Here is the search for a density of 6.3 g/cm³, within 0.3 g/cm³, among 11 crystals with the cubic Laves structure. Each candidate was calculated in turn with MACE-MPA-0 in MACE 0.3.16. Each candidate's mean atomic mass was known in advance:

```
candidate	mean atomic mass (u)
NaBi2	146.98
YAl2	47.62
SrRh2	97.81
Au2Pb	200.38
ScAl2	32.97
LiAg2	74.23
CsBi2	183.62
TaV2	94.28
LaAl2	64.29
Mg2Hf	75.70
TiNi2	55.08
```

Among crystals with the cubic Laves structure, a higher mean atomic mass has mostly gone with a higher density in earlier results. That steered which candidate I picked next. ScAl2 came first and gave 3.0 g/cm³. Too low, so I picked TaV2, whose mean atomic mass of 94.28 u is higher. Its result was 10.3 g/cm³. A straight line through the last two results puts the target at a mean atomic mass of about 60.69 u. Of the candidates left, LaAl2 comes nearest (64.29 u), and it gave 4.8 g/cm³. The last two results, joined by a straight line, point to a mean atomic mass of about 72.47 u. Among those left, LiAg2 is closest with 74.23 u. Its result was 6.1 g/cm³. This one fits, and the search ended after four runs.